Which of 12 crystals of space group P6_3/mmc has an electronic permittivity of 8.393, within 0.200? To answer this, candidates are calculated one after another with PBEsol in VASP 6.6.1.

Values of band gap from earlier calculations are collected for all candidates in the following table.

| candidate | band gap (eV) |
|---|---|
| AlCuS2 | 1.3 |
| CsLiS | 2.3 |
| YTlS2 | 1.3 |
| LiScO2 | 3.7 |
| KLiTe | 2.4 |
| RbMgBO3 | 4.1 |
| LuAlO3 | 3.4 |
| KNbO2 | 1.2 |
| LiLaO2 | 3.1 |
| Rb2S | 2.0 |
| ScTlS2 | 0.8 |
| LiYO2 | 3.4 |

The choice was guided by earlier results for crystals of space group P6_3/mmc, among which those with a larger band gap mostly have a lower electronic permittivity.

The first candidate is YTlS2, and its electronic permittivity comes out as 7.640. The value lies below the target. The next candidate, ScTlS2, has a smaller band gap of 0.8 eV and gives 9.396. A linear estimate from the last two results points to a band gap of about 1.1 eV. The closest remaining candidate is KNbO2, with 1.2 eV, which gives 8.383. The result matches the target of 8.393 within the tolerance, so this crystal is the one sought.